## Searching crystals of three elements for a chosen mean nearest-neighbour distance

The question was which of 12 crystals of three elements reaches a mean nearest-neighbour distance of 2.2002 Å within 0.0300 Å, and we answered it by calculating one candidate at a time with PBEsol in GPAW 26.7.0. For each candidate the mean atomic mass was known beforehand, as the table shows.

| candidate | structure | mean atomic mass (u) |
|---|---|---|
| HfTi3Si8 | Pmm2 | 45.56 |
| Ni2CuW | Heusler | 91.19 |
| Pb3SeS2 | P2/m | 127.45 |
| K3Ag3As2 | R-3m | 73.84 |
| Mn2AuIr | P4/mmm | 124.77 |
| RbAgF3 | I4/mcm | 50.07 |
| Sc3AlN4 | Pm-3m | 27.23 |
| CsCuCl3 | P6_3/mmc | 60.56 |
| Mn3Fe3Si2 | P-6m2 | 48.56 |
| ScTiC2 | R-3m | 29.21 |
| Mg3HgTe4 | P-43m | 97.99 |
| ZrTaGe2 | R-3m | 104.36 |

Earlier results for crystals of three elements show that those with a higher mean atomic mass mostly have a larger mean nearest-neighbour distance, which guides the choice among these candidates. The first candidate is RbAgF3, whose mean nearest-neighbour distance comes out as 2.3151 Å. Too high, so a lower mean atomic mass was needed next. ScTiC2, with a mean atomic mass of 29.21 u, yields 2.1988 Å. The search ends with ScTiC2, whose value of 2.1988 Å meets the target after two runs.